Search for a target Fermi velocity among crystals of space group Pmmm

Among 13 crystals of space group Pmmm, one is sought whose Fermi velocity equals 2.9 ×10⁵ m/s within 0.1 ×10⁵ m/s. Each candidate is calculated in turn with PBEsol in SIESTA 5.4.2. Values of the volume per atom for the candidates are known from earlier calculations and are collected below.

| candidate | volume per atom (Å³) |
|---|---|
| NiPdPtRu | 13.381 |
| CoCu2Pt | 12.213 |
| ScTaH2 | 11.159 |
| CuPd3 | 13.858 |
| ScNbH2 | 11.310 |
| FeNi2Pt | 11.947 |
| TaRu2W | 15.105 |
| Ru3Mo | 13.969 |
| NiCuPdSb | 14.273 |
| NbPtSi2 | 14.430 |
| ScVH2 | 10.053 |
| TiVSi2 | 13.436 |
| SrCuSO | 17.720 |

Earlier results for crystals of space group Pmmm show that those with a larger volume per atom mostly have a higher Fermi velocity. This guides the choice of candidates.

The search begins with TaRu2W, and the calculation gives 4.2 ×10⁵ m/s. Because the last result is too high, the search moves to a crystal with a smaller volume per atom, namely CoCu2Pt (12.213 Å³). The result is 2.6 ×10⁵ m/s. From the last two results, a linear estimate puts the target at a volume per atom of about 12.755 Å³. The best match among the remaining candidates is NiPdPtRu, with 13.381 Å³. It gives 2.9 ×10⁵ m/s. This crystal meets the target of 2.9 ×10⁵ m/s within the tolerance, and the search ends after three runs.